To find which of 8 crystals of space group I4_1/amd that contain selenium has a formation energy of -0.6791 eV/atom within 0.0200 eV/atom, we run MACE-MPA-0 calculations in MACE, one candidate at a time.

For reference, the following table lists the volume per atom of each candidate, taken from earlier calculations.

| candidate | volume per atom (Å³) |
|---|---|
| LiInSe2 | 22.5 |
| ScAgSe2 | 22.8 |
| HfSiSe4 | 25.8 |
| ZrSe2 | 27.6 |
| NbSe2 | 22.2 |
| GaCuSe2 | 18.9 |
| TiSe2 | 23.2 |
| LiSbSe2 | 23.3 |

Looking at earlier results for crystals of space group I4_1/amd that contain selenium, a larger volume per atom usually comes with a lower formation energy. The search makes use of this. First up is LiSbSe2, which gives -0.6416 eV/atom. Since the result is above the target, the next candidate should have a larger volume per atom. We pick HfSiSe4 (25.8 Å³), which gives -0.6825 eV/atom. That makes it the crystal the search was after, and it ends after two runs.